At which strain along a shortest lattice vector under uniaxial stress does GeBi2Te4 (single layer) have a band gap of 0.23 eV, within 0.01 eV? To find out, we run PBEsol calculations in CP2K 2026.2 at several settings. Before these calculations, the structures were relaxed with r2SCAN, which is not the method used for the values themselves. Calculations are available only at -1, 0, +1 and +2 %, so the answer has to be chosen from among these settings.

We begin at 0 % and obtain 0.28 eV.
This is too high, and with a single run it is not clear which way to go, so a second run is made at -1 %. It gives 0.31 eV.
Taking the last two runs as points on a straight line puts the target at roughly +1.7 %. Running at +2 %, as near to that as the settings allow, gives 0.17 eV.
The linear estimate from the last two runs is about +0.7 %, so the next run is at the nearest available setting, +1 %. It gives 0.23 eV.
With this result inside the tolerance, the search is finished.

For reference, all of these runs are collected in the following table in the order they were made.

| strain (%) | band gap (eV) |
|---|---|
| 0 | 0.28 |
| -1 | 0.31 |
| 2 | 0.17 |
| 1 | 0.23 |